Locating a prescribed band gap among crystals that contain magnesium

We seek, among 11 crystals that contain magnesium, one whose band gap is 2.66 eV within 0.20 eV, calculating the band gap of one candidate at a time with r2SCAN in VASP 6.6.1. Structural relaxation was done separately, with PBE. Already available for all candidates is the mean atomic mass:

```
candidate          mean atomic mass (u)
MgTl2C2 (P-3m1)                   91.42
Ca2MgCdF8 (Pmm2)                  30.74
MgAl2GeC (P3m1)                   32.58
MgZnGeSnO6 (R3)                   37.70
MgZnPb2Te4 (Cm)                  126.81
Mg2GeSnO6 (R3)                    33.59
MgCuPI (Pmm2)                     61.43
MgZnCd6Se5S3 (Cm)                 78.45
MgH2SeO5 (C2/c)                   20.59
MgAl4CdO8 (F-43m)                 26.62
Mg3SeS2 (P-3m1)                   36.00
```

Earlier results for crystals that contain magnesium show that those with a higher mean atomic mass mostly have a smaller band gap. This guides the choice among the candidates.

1. The first candidate is MgZnPb2Te4. Its band gap: 1.47 eV.
2. Too low, so a crystal with a lower mean atomic mass is next: MgTl2C2, with mean atomic mass 91.42 u. It gives 0.00 eV.
3. With MgTl2C2, the result moved away from the target. The rule of thumb fails here, so mean atomic mass is not the only factor. The search continues. Since the last result is too low, the next candidate has a lower mean atomic mass: MgZnGeSnO6, at 37.70 u, giving 2.78 eV.

This crystal is the one sought, and the search ends.